The target is a pressure of 3.9 GPa for WSi2 (I4/mmm), with a tolerance of 0.6 GPa, and the setting to be varied is the uniaxial strain along z. The calculations are done with LDA in the unnamed plane-wave code. Only the settings -3, -2.5, -2, -1.5, -1, -0.5, +0.5, +1, +1.5, +2, +2.5 and +3 % are available for the runs.

The first calculation, at +1.5 %, gives −3.6 GPa. So far the value is too low. Since stretching a crystal lowers the pressure in it, the next setting should lie on the side that corrects this, and +0.5 % was chosen. It gave −1.3 GPa. This moved towards the target without reaching it. Continuing in the same direction, a run at −0.5 % gives 1.3 GPa. Drawing a straight line through the last two runs places the target near −1.50 %. The closest setting that can be used is −1.5 %, and there the result is 4.1 GPa. This is close enough to the target to end the search, which took four runs in total.